**Reaching a target density in FeCoNi2 (R-3m) by adjusting the biaxial strain in the (0001) plane**

For FeCoNi2 (R-3m), the aim is a density of 8.73 g/cm³, within 0.01 g/cm³. The biaxial strain in the (0001) plane is varied, and each setting is calculated with EAM in LAMMPS 22 Jul 2025. The accessible settings are limited to -1.5, -1, -0.5 and 0 %.

Starting at 0 %, the calculation returns 8.67 g/cm³. The value so far is too low. It is known that stretching a crystal usually lowers its density. The next run therefore uses -0.5 %, which gives 8.73 g/cm³. This lies within the tolerance of the target, and the search ends.